### Finding the share of In replaced by Al that gives Sc3InN4 (R-3m) a prescribed lattice parameter a

The lattice parameter a of Sc3InN4 (R-3m) is to be brought to 3.2113 Å, with a tolerance of 0.0060 Å, by varying the share of In replaced by Al. All values are obtained from PET-OMat-S+D3(BJ) calculations in UPET. Only a limited set of settings is available for the calculations, namely 0, 33.3, 66.7 and 100 %.

A starting value of 3.1425 Å is obtained at 66.7 %.

A value below the target is obtained, and a second point is needed to see the trend. At 100 %, the result is 3.0993 Å.

A straight line through the last two runs reaches the target at about 14 %. The nearest available setting is 0 %, which gives 3.2101 Å.

This value is accepted, as it lies within the tolerance of the target.